**Screening crystals of space group Imm2 by mean nearest-neighbour distance**

The question: which of 16 crystals of space group Imm2 has a mean nearest-neighbour distance of 1.970 Å, within 0.030 Å? The mean nearest-neighbour distance is calculated with PBEsol in CP2K, one candidate at a time.

The table gives the known mean atomic mass of each candidate:

```
candidate  mean atomic mass (u)
Al5As4P                   46.56
LiInCuS3                  46.91
BaSrHf2O6                 67.79
SiSn2                     88.50
CoIrRuSi6                 57.86
BaSrPb2O6                 73.53
Si2GeSnC2                 45.26
GaIn2Sb3                 110.77
Al6GaAs6P                 50.87
SiGe2                     57.78
GaSb2As2P                 82.34
SiGe3O8                   31.16
SiPb2                    147.49
LaYAl2O6                  37.78
HfTaW2Mo2                153.17
Zn2CdS3                   56.56
```

The trend holds within crystals of space group Imm2. Earlier results link a higher mean atomic mass to a larger mean nearest-neighbour distance in most cases. So the mean atomic mass guides the choice.

The search begins with GaIn2Sb3, which gives 2.732 Å.

We are above the target. We pick a crystal with a lower mean atomic mass. That is LaYAl2O6, with 37.78 u, and it gives 1.987 Å.

This is the crystal we wanted. No further candidates are needed.